Calculations with SevenNet-0 in SevenNet 0.13.0, made one candidate at a time, are used to find which of 8 crystals of four elements reaches a longitudinal speed of sound of 3.69 km/s, within 0.20 km/s.

For each candidate, the mean nearest-neighbour distance has already been calculated. Those values are as follows.

| candidate | structure | mean nearest-neighbour distance (Å) |
|---|---|---|
| Ti2NiPtGe2 | P-4m2 | 2.4913 |
| Zr4TiC2N3 | I4/mmm | 2.2343 |
| Cd4Te2SeS | Pm | 2.6781 |
| FeSnBi2O6 | R3 | 2.1388 |
| Ca8Bi3SbO2 | Amm2 | 2.7200 |
| Ca2Eu2As2O | I4/mmm | 2.6480 |
| ScTiBi2O6 | R3 | 2.0904 |
| TiNbV2O8 | Immm | 1.9792 |

For crystals of four elements, past results indicate that the mean nearest-neighbour distance and the longitudinal speed of sound tend to move in opposite directions. A larger mean nearest-neighbour distance therefore points to a lower longitudinal speed of sound, which informs the next choice.

The first candidate is ScTiBi2O6, with a longitudinal speed of sound of 4.42 km/s.

The last result is too high. Going to a larger mean nearest-neighbour distance means Zr4TiC2N3, with 2.2343 Å, and its result is 7.72 km/s.

Here the rule of thumb fails: the value for Zr4TiC2N3 moves away from the target, so the mean nearest-neighbour distance cannot be all that matters. The search carries on. To bring the value down, the next choice has a larger mean nearest-neighbour distance: Ca8Bi3SbO2, at 2.7200 Å, giving 3.79 km/s.

This crystal is the one the search set out to find.